The pressure at which the density of YAlInN3 (Imm2) reaches 6.9 g/cm³, within 0.1 g/cm³, was sought by calculations at the PBEsol level with GPAW 26.7.0. No runs can be carried out except at 0, 4, 8 and 16 GPa.

The first run, at 0 GPa, gave 6.4 g/cm³.

A value that is too low has been obtained up to this point. Since pressure raises the density, the setting 8 GPa is selected next, and the result is 6.6 g/cm³.

According to a straight line through the last two runs, the target lies at about 20.0 GPa. The closest setting available, 16 GPa, gave 6.9 g/cm³.

The target of 6.9 g/cm³ is thus met within the tolerance, and the search is ended after three runs.